Calculations with vdW-DF-cx in SIESTA 5.4.2 are used to find the biaxial strain in the (001) plane for which CdSe (zinc blende) attains a band gap of 0.517 eV, to within 0.008 eV. The settings considered here are restricted to 0, +0.8, +1.6 and +2.4 %.

A first calculation at 0 % gives 0.615 eV.

Since the result at the outermost setting already exceeded the target, only settings on one side were left. The calculation was then repeated with +1.6 %, which gave 0.512 eV. This lies within the tolerance, and the search was concluded after two runs.